Problem: which of 11 crystals of space group F-43m has a band gap of 1.112 eV, within 0.080 eV? We calculate the band gap one candidate at a time, with PBEsol in VASP. We already know the formation energy for every candidate from earlier calculations. They are collected in the following table.

| candidate | formation energy (eV/atom) |
|---|---|
| CsKInAgCl6 | -1.3975 |
| ZrHfSnPbO6 | -2.5242 |
| SrCaScReO6 | -2.7058 |
| Fe2PtSn | -0.0651 |
| AlNiAg2 | -0.0792 |
| ZnIn4CdO8 | -1.5547 |
| MgSc4CdO8 | -3.1432 |
| CsRbAgSbCl6 | -1.3178 |
| LiGaCuAu | -0.2995 |
| Li2CuSb | -0.4350 |
| InCu2Au | -0.0201 |

Earlier results give us a guide for crystals of space group F-43m. In them, the formation energy and the band gap mostly move in opposite directions. So a higher formation energy points to a smaller band gap.

First we take Li2CuSb. Its band gap is 0.462 eV. This is too low. So we choose a crystal with a lower formation energy: CsRbAgSbCl6, with -1.3178 eV/atom. It gives 1.106 eV. This lies within the tolerance. The search therefore stops at this crystal.